The task is to find, among 12 crystals that contain germanium, one whose effective hole mass is 0.572 mₑ within 0.070 mₑ. Candidates are calculated one by one with LDA, using SIESTA. Values of the band gap, known from earlier calculations, are available for all candidates and are gathered below.

\begin{tabular}{lr}
\hline
candidate & band gap (eV) \\
\hline
ScNbSiGeO8 (I-4m2) & 3.1 \\
Li2Be2GeS (P4mm) & 0.5 \\
Si9Ge5 (R3m) & 0.4 \\
NaLiSi2Ge2N6 (Cm) & 3.7 \\
Zr3GeO8 (Amm2) & 2.4 \\
GeSb2O6 (P-31m) & 1.2 \\
ScGeBiTe4 (R3m) & 0.5 \\
Hf2SiGeO8 (C2/m) & 1.4 \\
Ge3SnO8 (Immm) & 0.9 \\
YInGe2O7 (C2) & 2.8 \\
GeSnS4 (P2/m) & 0.4 \\
CdGeO3 (R-3c) & 1.1 \\
\hline
\end{tabular}

Among crystals that contain germanium, a larger band gap has mostly gone together with a larger effective hole mass in earlier results, and the search makes use of this.

1. For Ge3SnO8, the first candidate, the calculation gives 1.295 mₑ.
2. Since the value exceeds the target, the search moves to Si9Ge5, whose band gap of 0.4 eV is smaller. Its result is 0.157 mₑ.
3. The result lies below the target. The next candidate therefore has a larger band gap, namely Li2Be2GeS at 0.5 eV, and gives 0.529 mₑ.

That matches the target of 0.572 mₑ within the tolerance, so this is the crystal that was looked for.